The aim is to find, among 10 single layers, a crystal with an ionisation energy of 6.2 eV, allowing 0.1 eV. Calculations with PBE+D3(BJ) in VASP 6.6.1 are done for one candidate after another.

The mean nearest-neighbour distance of every candidate is already known from earlier calculations and is collected below.

```
candidate,mean nearest-neighbour distance (Å)
BiSbBr6,2.8383
In3TeSeS,2.6358
WTeSe,2.6077
ZrTiSn2S8,2.4769
ZrHfSeS3,2.5631
P2S3,2.1359
TeI,2.8963
Hg2GeO4,1.8396
SnSe,2.8645
MnC2O6,1.3605
```

Earlier results for single layers show that those with a larger mean nearest-neighbour distance mostly have a lower ionisation energy. This trend guides the choice among the candidates. For MnC2O6, the first candidate, the calculated ionisation energy is 8.4 eV. Being above the target, this result leads us to ZrTiSn2S8, which has a larger mean nearest-neighbour distance of 2.4769 Å. The calculation returns 6.6 eV. The last two results, joined by a straight line, point to a mean nearest-neighbour distance of about 2.7250 Å. We take In3TeSeS, whose mean nearest-neighbour distance of 2.6358 Å is closest, and obtain 5.8 eV. A straight line through the last two results puts the target at a mean nearest-neighbour distance of about 2.5564 Å. Among the remaining candidates, ZrHfSeS3 comes nearest, at 2.5631 Å, and it gives 6.0 eV. Taken together, the results so far and the rule that guided the search place the wanted crystal at a mean nearest-neighbour distance between 2.4769 Å and 2.5631 Å. None of the untried candidates falls in that range, so the search ends here without a match. The closest result came from ZrHfSeS3, with 6.0 eV.